Using PBE in PySCF, we look through 10 crystals that contain phosphorus one by one for a band gap of 1.80 eV, within 0.06 eV. For the structures, we used geometries relaxed with PBEsol. Below, each candidate is listed with its known mean atomic mass.

| candidate | structure | mean atomic mass (u) |
|---|---|---|
| In4AsP3 | Amm2 | 78.39 |
| MoP | WC type | 63.46 |
| TaNbAsP | Imm2 | 94.94 |
| Ba5P4 | Pnma | 90.06 |
| In4As3P | P-43m | 89.38 |
| Zn2PBr | P2 | 60.41 |
| Al2In2AsP3 | Amm2 | 56.43 |
| Ca3PCl3 | Pm-3m | 36.79 |
| Tl2Pt4P3I3 | P3m1 | 138.56 |
| Al3BP4 | P-43m | 26.96 |

For crystals that contain phosphorus, previous results suggest that the band gap is usually smaller when the mean atomic mass is higher. This steers the search.

We start with Ba5P4, which gives 0.88 eV.

The result is too low. Choosing a lower mean atomic mass, we take Ca3PCl3, whose mean atomic mass is 36.79 u, and get 1.83 eV.

This is the crystal in question, found after two runs.